# Finding the biaxial strain in the (110) plane that gives Si3Sn (P-4m2) a chosen volume per atom

Problem: find the biaxial strain in the (110) plane for which the calculated volume per atom of Si3Sn (P-4m2) lies within 0.03 Å³ of 24.10 Å³. Method: GFN1-xTB, in tblite 0.8.0. Only the following settings are available for runs: -1, 0, +1 and +2 %.

We begin at +2 % and obtain 24.49 Å³. Because stretching a crystal usually gives it more volume, a result that is too high points toward 0 %. Running at 0 %, we obtain 24.09 Å³. That is within the tolerance, and the search is complete.